To find the pressure that brings the volume per atom of FeCo2Ni3 (C2/m) to 10.050 Å³ (within 0.050 Å³), I ran a series of EAM calculations with LAMMPS 22 Jul 2025. You can't pick an arbitrary value here. Runs are possible only at 0, 5, 10 and 20 GPa.

I started at 0 GPa, which gives 11.082 Å³. The value so far is too high. Since pressure lowers the volume per atom, the next setting to try is 10 GPa, and that gives 10.517 Å³.

Fitting a straight line to the last two runs suggests 18.3 GPa. The closest setting on offer is 20 GPa, and the result is 10.072 Å³. The result is within the tolerance around the target, which ends the search after three runs.